Target: a volume per atom of 29.055 Å³ ± 0.030 Å³ for In3SbAsP (Imm2). Runs with PET-OMAD-S in UPET 0.3.1 vary the biaxial strain in the (001) plane until the target is met. Runs are possible only at -0.75, 0, +0.75 and +1.5 %.

The first try uses 0 % and yields 29.227 Å³. With the value too high, the search turns to -0.75 %, because stretching a crystal usually gives it more volume. The run gives 29.050 Å³.

With this result inside the tolerance, the search ends. It takes two runs in all. To reach 29.055 Å³ exactly, interpolation suggests a setting of about -0.729 %.